Using r2SCAN in GPAW, we calculate the formation energy of 12 crystals that contain strontium, one at a time, until we find one at −0.4971 eV/atom within 0.1000 eV/atom.

The table below gives the volume per atom for each candidate, taken from earlier calculations.

| candidate | structure | volume per atom (Å³) |
|---|---|---|
| BaSrTi2O6 | Fm-3m | 12.4 |
| SrAl2Si2 | P-3m1 | 22.7 |
| Sr3HfTi2O9 | P4/mmm | 12.7 |
| BaSrHf2O6 | P4/mmm | 14.3 |
| SrHfTi2O6 | P4/mmm | 11.6 |
| Sr2Si | antifluorite | 37.1 |
| Sr2ZnAs2 | I4/mmm | 32.0 |
| SrZr2PbO6 | Cmmm | 14.0 |
| RbSrCO3F | P-6m2 | 16.5 |
| Sr2TiNbO6 | P4/mmm | 12.6 |
| Sr2SnPbO6 | Fm-3m | 14.2 |
| Ba7Sr | Fm-3m | 65.8 |

For crystals that contain strontium, earlier results point to a simple trend: the volume per atom and the formation energy tend to rise together, so a larger volume per atom mostly means a higher formation energy. That trend guides our choice. Starting with Sr2ZnAs2, we find a formation energy of −1.0469 eV/atom. That is too low, so next we take a crystal with a larger volume per atom: Sr2Si, whose volume per atom is 37.1 Å³. It gives −0.4612 eV/atom. This is the crystal that meets the target, found after two runs.